The pressure required for the band gap of AlGaIn2O6 (R3) to reach 4.647 eV, within a tolerance of 0.020 eV, is located by a series of GLLB-SC runs in GPAW 26.7.0. Prior to these calculations, all structures were relaxed with PBEsol. Only the settings 0, 3, 6, 9 and 12 GPa were accessible to the calculations.

A value of 4.292 eV results from the initial calculation at 0 GPa. The value from the first run at an extreme setting was found to be too low, which left settings on one side only. 6 GPa was taken next and gave 4.509 eV.

The target is estimated at roughly 9.8 GPa by a straight line through the last two points. The calculation is performed at the nearest available setting, 9 GPa, giving 4.602 eV. Proceeding further in the same direction, a calculation at 12 GPa is performed and gives 4.686 eV. No setting meets the tolerance. The neighbouring settings 9 GPa and 12 GPa give results either side of the target of 4.647 eV, but neither lies close enough. The nearer is 12 GPa, with 4.686 eV, and a straight line between the two results reaches 4.647 eV at about 10.6 GPa.